## Adjustment of the biaxial strain in the (0001) plane to reach a chosen mean nearest-neighbour distance for ZnCdSe2 (P3m1)

This workflow searches for the biaxial strain in the (0001) plane that brings the mean nearest-neighbour distance of ZnCdSe2 (P3m1) to 2.4667 Å (tolerance 0.0010 Å). Each run is a PBEsol calculation in VASP. Runs are possible at -3.6, -2.4, -1.2 and 0 % and at no other setting.

The search begins with a run at 0 %. The result is 2.4933 Å. At this point the result is too high. It is known that stretching a crystal usually moves its atoms apart, so the search moves to -2.4 %, obtaining 2.4751 Å. A linear estimate from the last two results puts the target at roughly -3.5 %, so the next run is at -3.6 %. It gives 2.4661 Å. As this falls within the tolerance, the search is complete after three runs.